Search for a target volume per atom among crystals of space group P4/mmm

Using PET-MAD-S 1.6 in UPET 0.3.1, I went through 11 crystals of space group P4/mmm one at a time to find one with a volume per atom of 24.3 Å³, allowing 0.7 Å³.

I already had the mean atomic mass for all candidates:

<table>
<tr><th>candidate</th><th>mean atomic mass (u)</th></tr>
<tr><td>GaInS2</td><td>62.17</td></tr>
<tr><td>ScAlN2</td><td>24.99</td></tr>
<tr><td>TiMo3</td><td>83.93</td></tr>
<tr><td>ScGaN2</td><td>35.67</td></tr>
<tr><td>ScInN2</td><td>46.95</td></tr>
<tr><td>Al5CoNi4</td><td>42.86</td></tr>
<tr><td>TiVCN</td><td>31.21</td></tr>
<tr><td>Sr6SiSN2</td><td>61.39</td></tr>
<tr><td>TiSnPb2O6</td><td>67.70</td></tr>
<tr><td>Sr2AsH</td><td>62.79</td></tr>
<tr><td>La2MgTlAg4</td><td>117.25</td></tr>
</table>

In earlier results for crystals of space group P4/mmm, the volume per atom was mostly larger when the mean atomic mass was higher, which I used to pick the next candidate.

First I calculated ScGaN2. Its volume per atom was 10.5 Å³.

The result fell short, so the next pick was TiMo3, which has a higher mean atomic mass (83.93 u). That gave 15.8 Å³.

The result was below the target, so the next candidate needed a higher mean atomic mass. I chose La2MgTlAg4 (117.25 u), which gave 23.8 Å³.

That was within the tolerance of the target, so this crystal was the one I was looking for.